Search over pressure for a chosen mean nearest-neighbour distance of PbTe (CsCl type)

Search over pressure for PbTe (CsCl type): the mean nearest-neighbour distance should come to 3.46 Å within 0.01 Å. Calculations: r2SCAN, the unnamed code. Calculations can be done at 0, 1.5, 3 and 4.5 GPa only.

Initial setting 3 GPa gives 3.38 Å.

The value so far is too low. Since pressure usually brings the atoms closer together, the next setting is 0 GPa, which gives 3.45 Å.

This meets the target within the tolerance, and no further runs are needed.